## Finding the biaxial strain in the (110) plane that gives MoSi2 (I4/mmm) a chosen volume per atom

The volume per atom of MoSi2 (I4/mmm) should come to 13.53 Å³, within 0.03 Å³. The question is which biaxial strain in the (110) plane achieves this. Runs with r2SCAN in the unnamed code are used to find out. The search is limited to 0, +0.75, +1.5 and +2.25 %. Runs cannot be made at any other setting.

The search starts at 0 %. The result is 13.36 Å³. The value so far is too low. It is known that stretching a crystal usually gives it more volume. The next setting is therefore +1.5 %. It gives 13.70 Å³. A straight line through the last two runs reaches the target at about +0.75 %. The nearest available setting is +0.75 %. It gives 13.53 Å³. The result meets the target of 13.53 Å³ within the tolerance. The search stops after three runs.

All runs are collected below. The order is the order of calculation.

```
strain (%)	volume per atom (Å³)
0	13.36
1.5	13.70
0.75	13.53
```